### GaIn3O6 (R3): choosing the share of In replaced by Sc to obtain a given volume per atom

We seek the share of In replaced by Sc at which GaIn3O6 (R3) attains a volume per atom of 11.525 Å³, within 0.060 Å³, using PBEsol calculations in ABINIT 10.8.3. Calculations are, however, available only at 0, 33.3, 66.7 and 100 %, so the answer must be drawn from these settings alone.

A first calculation at 0 % produces 11.930 Å³. At the extreme setting tried first, the value came out too high. This leaves only the settings on one side of it, and of these 66.7 % is the next to be tried, yielding 11.373 Å³. Taking the last two results to lie on a straight line gives an estimate of about 48 %, and the run is made at the nearest available setting, 33.3 %. It gives 11.656 Å³. Thus no available setting reproduces the target of 11.525 Å³ to within the tolerance. It lies between the values obtained for the adjacent settings 33.3 % and 66.7 %. The closer is 33.3 %, with 11.656 Å³, and interpolating in a straight line between the two gives about 49 %.